Our aim was to tune the share of Ta replaced by Nb until the formation energy of Ta2O5 (Pbam) came within 0.0080 eV/atom of -2.9286 eV/atom. All runs were done in the unnamed plane-wave code with LDA. The calculations could be done at 0, 25, 50, 75 and 100 % only.

We started at 0 % and got -3.0114 eV/atom. The value from the first run, at the extreme setting, was too low. With only one direction left to go, we moved on to 25 %. This run gave -2.9705 eV/atom. A straight line through the last two runs reaches the target at about 51 %. The nearest setting we can use is 50 %, and it gives -2.9296 eV/atom. That lies within the tolerance of the target, so no more runs are needed.